The question is at which pressure the density of S (C2/m) reaches 2.81 g/cm³, within 0.05 g/cm³. I answer it with rev-vdW-DF2 calculations in VASP. Only the following settings can be run: 0, 2, 4 and 8 GPa.

My first setting was 0 GPa, which gives 2.28 g/cm³.

The value so far is too low. Since pressure raises the density, I moved to 2 GPa, which gave 2.52 g/cm³.

A linear estimate from the last two points puts the target near 4.4 GPa. I ran the closest setting, 4 GPa, and got 2.69 g/cm³.

Closer, but still short of the target. Going further, to 8 GPa, gives 2.96 g/cm³.

I found no setting that works. 4 GPa and 8 GPa are adjacent settings whose results bracket 2.81 g/cm³, yet both miss it by more than the tolerance. The nearer one is 4 GPa, at 2.69 g/cm³. Linear interpolation puts the target at roughly 5.8 GPa.